We sought the biaxial strain in the (0001) plane at which the volume per atom of GeSnTeSe (R3m) reaches 27.1 Å³, within 0.1 Å³, using PBEsol calculations in VASP. Within this study, runs can be made at -3, -1.5, 0, +1.5 and +3 % and at no other setting.

Our initial setting of 0 % gives 26.4 Å³. At this stage the result was too low. It is known that stretching a crystal usually gives it more volume, so +3 % was chosen next, giving 27.1 Å³. The result agrees with the target of 27.1 Å³ within the tolerance, so the search stopped here.